Among 12 crystals of space group R-3m, which one reaches a density of 5.0 g/cm³, to within 0.4 g/cm³? Candidates are calculated one by one with MACE-MPA-0 in MACE.

For all candidates the mean atomic mass is known in advance:

```json
[
  {"candidate": "Zr4HfO10", "mean atomic mass (u)": 46.9},
  {"candidate": "MnCo", "mean atomic mass (u)": 56.9},
  {"candidate": "Al4AuPd", "mean atomic mass (u)": 68.6},
  {"candidate": "Zn2Cd3O5", "mean atomic mass (u)": 54.8},
  {"candidate": "ZrHgN2", "mean atomic mass (u)": 80.0},
  {"candidate": "Pb5Se2S3", "mean atomic mass (u)": 129.0},
  {"candidate": "Zr3Si3N8", "mean atomic mass (u)": 33.6},
  {"candidate": "Cr7Mo6", "mean atomic mass (u)": 72.3},
  {"candidate": "Ga6O", "mean atomic mass (u)": 62.0},
  {"candidate": "NbMo3", "mean atomic mass (u)": 95.2},
  {"candidate": "AgW3", "mean atomic mass (u)": 164.8},
  {"candidate": "HfW", "mean atomic mass (u)": 181.2}
]
```

For crystals of space group R-3m, earlier results suggest that a higher mean atomic mass mostly goes with a higher density, and the choice of candidates follows this.

First candidate: AgW3, with a density of 17.1 g/cm³. Above target. The next choice is Zr3Si3N8, with a lower mean atomic mass of 33.6 u, giving 5.0 g/cm³. So this is the crystal that fits the target of 5.0 g/cm³. The search ends after two runs.